### Finding the thickness of a film with (11-20) faces that gives Al2InN3 (P3m1) a chosen electron affinity

HSE06@PBE calculations in GPAW 26.7.0 are used to find the thickness of a film with (11-20) faces at which the electron affinity of Al2InN3 (P3m1) equals 3.90 eV to within 0.01 eV. The atomic positions and cell shapes had already been relaxed with PBE, not with the method used for these calculations. Runs are available at 4.9, 6.5, 8.1 and 9.8 Å and at no other settings.

At 9.8 Å, the starting point, the calculation yields 3.87 eV.

With the starting setting at the edge of what is available and its result below the target, the search can only proceed in one direction. It moves to 8.1 Å, where the calculation returns 3.90 eV.

The result is close enough to the target of 3.90 eV, and no further runs are needed.